A search of crystals that contain barium for a given band gap

Target: a band gap of 0.974 eV, within 0.200 eV, among 14 crystals that contain barium. Method: PBE in VASP, one candidate per run. The following values of formation energy come from earlier calculations on the candidates.

\begin{tabular}{lrr}
\hline
candidate & structure & formation energy (eV/atom) \\
\hline
BaPbF4 & R-3m & -3.1254 \\
Ba2Sr2TeSe3 & P4/mmm & -1.9576 \\
BaPbSO & R3m & -1.4881 \\
BaSrTi2O6 & Fm-3m & -3.1356 \\
BaGe2Pb & C2/m & -0.2757 \\
BaCaHf2O6 & Imm2 & -3.3549 \\
Ba2VMoO6 & P4/mmm & -2.5728 \\
Ba4Zr5SnO15 & Cmmm & -3.1036 \\
BaGa2As2 & P2\_1/c & -0.6513 \\
BaSrTiRuO6 & P4mm & -2.4559 \\
Ba3Zr2TaO9 & P4/mmm & -3.1429 \\
BaCo2As2 & I4/mmm & -0.6088 \\
Ba2Si3C & R32 & 0.0122 \\
BaSrZr2O6 & Pmm2 & -3.2852 \\
\hline
\end{tabular}

A guide for the search comes from earlier results for crystals that contain barium. Within this group, a higher formation energy mostly goes with a smaller band gap. The first candidate is Ba4Zr5SnO15, with a band gap of 3.072 eV. The result lies above the target, which points to a higher formation energy. The next candidate is BaPbSO, with -1.4881 eV/atom, and it gives 1.922 eV. The straight line through the two latest results reaches the target at a formation energy near -0.1564 eV/atom, so BaGe2Pb, at -0.2757 eV/atom the nearest remaining choice, is calculated next. It gives 0.000 eV. Assuming a linear relation through the last two results, the target corresponds to a formation energy of about -0.8901 eV/atom. The remaining candidate closest to this is BaGa2As2, with a formation energy of -0.6513 eV/atom, and it yields 1.090 eV. The deviation is within the tolerance. The crystal sought has therefore been found after four runs.